The question is at which pressure the Drude plasma energy of TiN (rock salt) reaches 7.947 eV, within 0.007 eV. I answered it with PBEsol calculations in the unnamed code. For reference, the setup only allows runs at 0, 1.5, 3, 4.5 and 6 GPa.

First run: 0 GPa, giving 7.913 eV. Since the first run used an extreme setting and its value was too low, the search can only move one way from there. The next run, with 3 GPa, gave 7.980 eV. The linear estimate from the last two runs is about 1.5 GPa. I used the nearest available setting, 1.5 GPa, and got 7.947 eV. That's within the tolerance, so the search is done.